The aim is to find the biaxial strain in its plane at which Hf3Se2S4 (single layer) reaches an ionisation energy of 5.89 eV, to within 0.01 eV. We use PBE calculations, run in GPAW. The workflow supports runs at -1.5, -0.75, 0, +0.75 and +1.5 % and at no other settings.

To begin with, we calculate at 0 % and get 5.95 eV. We are above the target but do not yet know which way to go, so we also run at +0.75 %. That gives 6.01 eV.

From a straight line through the two latest points, the target should lie near −0.75 %. At −0.75 %, the nearest available setting, we get 5.89 eV. That is inside the tolerance for a target of 5.89 eV, so we stop after three runs.